### Matching a wanted band gap within a set of crystals of three elements

We looked for a crystal with a band gap of 2.0 eV, within 0.1 eV, among 10 crystals of three elements. Each candidate was calculated in turn with LDA in GPAW 26.7.0. All structures used here had first been relaxed with r2SCAN.

Before the search, the mean atomic mass of every candidate was available. These values are listed in the table that follows.

| candidate | structure | mean atomic mass (u) |
|---|---|---|
| CaIn2O4 | spinel | 47.7 |
| Co6NiPt | P-6m2 | 75.9 |
| PbBrCl | P4/nmm | 107.5 |
| Li3MgTl4 | P-4m2 | 107.8 |
| ScNbO4 | I4_1/a | 33.6 |
| BaRh2As2 | I4/mmm | 98.6 |
| Cr2AlGe | P6_3/mmc | 50.9 |
| Li2Al3Ag3 | Pmmn | 52.3 |
| Si3SnO8 | Cmmm | 27.6 |
| MgCd2S3 | P6_3mc | 57.6 |

Previous results had indicated that, among crystals of three elements, a higher mean atomic mass usually meant a smaller band gap, and candidates were chosen with this in view. A first calculation, for Li3MgTl4, gave a band gap of 0.0 eV. As the value was below the target, MgCd2S3 was calculated next, having a lower mean atomic mass, 57.6 u. It gave 1.4 eV. By a linear estimate through the last two results, the target lay at a mean atomic mass of about 36.1 u. Of those not yet calculated, ScNbO4, at 33.6 u, came closest. It gave 3.3 eV. A straight line through the last two results put the target at a mean atomic mass of about 50.0 u. Of the candidates left, Cr2AlGe came nearest, at 50.9 u, and it gave 0.0 eV. A straight line through the two most recent results met the target at a mean atomic mass of about 40.4 u. Since CaIn2O4 came nearest with 47.7 u, it was taken next and gave 2.0 eV. This crystal matched the target, and the search was complete after five runs.